At which share of Bi replaced by Sb does the formation energy of LiInBi8Te14 (P2/m) reach -0.2375 eV/atom, within 0.0040 eV/atom? We answer this with PBE+D3(BJ) calculations in VASP. Calculations are available only at 0, 12.5, 50 and 87.5 %.

At 0 %, the result is -0.2820 eV/atom.
The first run, at an extreme setting, gave a value too low, so only settings on one side remain. 12.5 % is next and gives -0.2720 eV/atom.
The last two results, joined by a straight line, meet the target near 56 %. At 50 %, the closest available setting, the value is -0.2353 eV/atom.
This is within tolerance of the target, and no further runs are needed.